The strain along [110] under uniaxial stress that brings the volume per atom of ZnTe (zinc blende) to 29.72 Å³ ± 0.03 Å³ is sought, using PBE in VASP. Permitted settings for the runs are -1.5, 0, +1.5 and +3 %. Intermediate values are not available.

At 0 %, the result is 29.50 Å³.
The value is too low. Since stretching a crystal usually gives it more volume, the next run uses +3 %, which gives 29.90 Å³.
A straight line through the last two runs reaches the target near +1.6 %. The nearest available setting, +1.5 %, gives 29.71 Å³.
The target is met within the tolerance, which ends the search.